To find which of 11 crystals that contain aluminium has a formation energy of -1.55 eV/atom within 0.09 eV/atom, calculations with r2SCAN+D3(BJ) in the unnamed plane-wave code were carried out candidate by candidate.

The mean nearest-neighbour distance of each candidate, as known from earlier calculations, is listed in the following table.

| candidate | structure | mean nearest-neighbour distance (Å) |
|---|---|---|
| AlGa3InSb5 | R3m | 2.660 |
| TiAlCu2 | Heusler | 2.572 |
| Na2Al3AgO6 | C2/c | 2.025 |
| YAl4N5 | C2/m | 2.002 |
| Zn2Al2Se5 | P-3m1 | 2.434 |
| HfAl2 | P6_3/mmc | 2.728 |
| GaAlN2 | P-4m2 | 1.900 |
| Al2Ga2GeSb2Te | C2 | 2.525 |
| AlGa3GeSb2Te | Cm | 2.521 |
| LaAlO3 | R-3c | 2.022 |
| NbAlRhRu | P4mm | 2.604 |

For crystals that contain aluminium, earlier results indicate that the formation energy is mostly higher where the mean nearest-neighbour distance is larger. This was taken into account when the candidates were chosen.

1. A value of -0.19 eV/atom was obtained for the first candidate, AlGa3InSb5.
2. Too high a result led to the choice of a crystal with a smaller mean nearest-neighbour distance, namely AlGa3GeSb2Te (2.521 Å), which yielded -0.22 eV/atom.
3. As the value exceeded the target, Na2Al3AgO6, whose mean nearest-neighbour distance is smaller at 2.025 Å, was calculated next and gave -2.57 eV/atom.
4. As the value fell short of the target, Zn2Al2Se5, whose mean nearest-neighbour distance is larger at 2.434 Å, was calculated next and gave -0.80 eV/atom.

The search for a crystal with a target of -1.55 eV/atom ended without success. It was inferred from the results and from the guiding rule that the mean nearest-neighbour distance of such a crystal should lie between 2.025 Å and 2.434 Å. No untried candidate was available in this range, and the closest result recorded was Zn2Al2Se5's, at -0.80 eV/atom.